Search over biaxial strain in the (100) plane for a chosen band gap in HfWO5 (C2)

Runs with PBEsol in VASP 6.6.1 are used to find the biaxial strain in the (100) plane at which HfWO5 (C2) has a band gap of 2.23 eV, to within 0.01 eV. Calculations are available only at the following settings: 0, +1.2, +2.4 and +3.6 %.

The first run, at 0 %, gives 2.43 eV.

The search proceeds to +2.4 % and obtains 2.29 eV. This follows from the first run, made at the edge of the range, having returned too high a value, which left only one side to explore.

On a straight line through the two latest runs, the target falls at about +3.4 %. At +3.6 %, the nearest setting, the value is 2.23 eV.

This value is acceptable, being within the tolerance, and the search concludes with three runs in all.